Which pressure gives W4MoC5 (Cm) a volume per atom of 9.84 Å³, allowing 0.02 Å³? The answer comes from calculations with PBEsol, run in VASP. Runs can only be done at 0, 5, 10 and 20 GPa. Nothing in between is available.

We start at 0 GPa and obtain 10.29 Å³.

The value so far is too high. Since pressure lowers the volume per atom, the next run moves to 5 GPa, which gives 10.17 Å³.

A straight line through the last two runs reaches the target at about 18.8 GPa. The nearest available setting is 20 GPa, which gives 9.83 Å³.

That is close enough to the target of 9.84 Å³, so the search stops here after three runs.